We sought the strain along [0001] under uniaxial stress at which the uniaxial stress of LaYAl2O6 (R32) reaches -3.24 GPa to within 0.30 GPa, using PBE calculations in Quantum ESPRESSO. Runs are available at -1, -0.5, +0.5 and +1 % and at no other settings.

The first run was performed at +0.5 % and gave 1.61 GPa. The value obtained so far was too high. Since more stretching needs more tensile stress, the next run used -0.5 %, which gave -1.65 GPa. A straight line through the last two points reaches the target at about -0.99 %. The nearest available setting is -1 %, which gave -3.35 GPa. The result is within the tolerance, and no further runs were needed. In total the search took three runs.